Among 9 crystals that contain lithium, which has a density of 0.8 g/cm³? We accept a deviation of 0.2 g/cm³. The density comes from PBEsol calculations in VASP, one candidate at a time. As a guide, here is the known mean atomic mass of every candidate.

| candidate | mean atomic mass (u) |
|---|---|
| Li3MgCd4 (P-4m2) | 62 |
| LiTaO3 (Cmcm) | 47 |
| CsLiTaNbO6 (R3m) | 51 |
| Na2Li (P-3m1) | 18 |
| NaLiMn2O4 (Pmm2) | 25 |
| Li7HfO6 (R3) | 23 |
| Li2PdPbO4 (I-4m2) | 49 |
| K2LiTe3 (Cmcm) | 78 |
| LiAlS2 (R3m) | 25 |

Earlier results for crystals that contain lithium link the two properties: a higher mean atomic mass usually means a higher density. We use this to choose.

Starting with Li2PdPbO4, we obtain 7.4 g/cm³. That is too high. So we take a crystal with a lower mean atomic mass: Na2Li, at 18 u. It gives 0.9 g/cm³. That matches the target of 0.8 g/cm³. The search ends here.